# Crystals that contain platinum: screening by density

Target density: 10.00 g/cm³, within 0.20 g/cm³. Candidates: 11 crystals that contain platinum. Calculated one by one, PET-OMat-S, UPET.

Table of candidates with their known mean atomic mass:

| candidate | structure | mean atomic mass (u) |
|---|---|---|
| Cd3PtTeSe3 | P4/mmm | 112.1 |
| MnGaPtOs | F-43m | 127.5 |
| CoNi2PtSi2 | P3m1 | 71.3 |
| NiPtSiGe | Pmm2 | 88.6 |
| GdCdHgPt | F-43m | 166.3 |
| BaNbPt4 | F-43m | 168.4 |
| Ni2Pt2Si3Ge | I4mm | 83.1 |
| Ni4PdPt | R-3m | 89.4 |
| MnFe2CoPt2 | P2/m | 102.6 |
| Al3Ni2Pt | Cmmm | 65.6 |
| Fe4CoNiPt2 | Cm | 91.4 |

Among crystals that contain platinum, earlier results link a higher mean atomic mass to a higher density in most cases. The choice follows this. Fe4CoNiPt2 first. Result: 11.98 g/cm³. The value is too high. With a lower mean atomic mass of 65.6 u, Al3Ni2Pt is next and gives 8.37 g/cm³. Linear estimate for mean atomic mass: 77.2 u. Ni2Pt2Si3Ge is closest among those left, with 83.1 u. Value 10.06 g/cm³. That matches the target of 10.00 g/cm³. This is the crystal we looked for.